Here we look for the share of Sn replaced by Hf at which the formation energy of Si2GeSn3N8 (Pm) equals −0.9460 eV/atom, within 0.0600 eV/atom, based on MACE-MPA-0 calculations in MACE. Runs are available only at the following settings: 0, 33.3, 66.7 and 100 %.

The search starts at 33.3 %, which gives −0.5084 eV/atom. That is too high. One run does not show which way to go, so a second run follows at 100 %. It gives −1.0755 eV/atom.

The target lies between the results at 33.3 % and 100 %, so the next run is at 66.7 %, between the two. It gives −0.7949 eV/atom. The search ends without a match. Settings 66.7 % and 100 % are neighbours, and the target of −0.9460 eV/atom falls between their results, yet both miss the tolerance. The nearer one is 100 %, which gives −1.0755 eV/atom. Drawing a straight line between the two results puts −0.9460 eV/atom at roughly 85 %.